Search log for LiGaO2 (Pna2_1): which share of Ga replaced by Al gives a band gap of 5.3 eV, with a tolerance of 0.1 eV? Each point is an r2SCAN calculation in VASP. Runs can be done at 0, 25, 50, 75 and 100 % only.

At 50 %, the first calculation returns 4.9 eV. Below target so far. To find out which way to go, the next run is at 100 % and gives 5.9 eV. Fitting a straight line to the last pair of runs points to about 70 %. At 75 %, the nearest setting on offer, the result is 5.3 eV. This meets the tolerance. Search finished.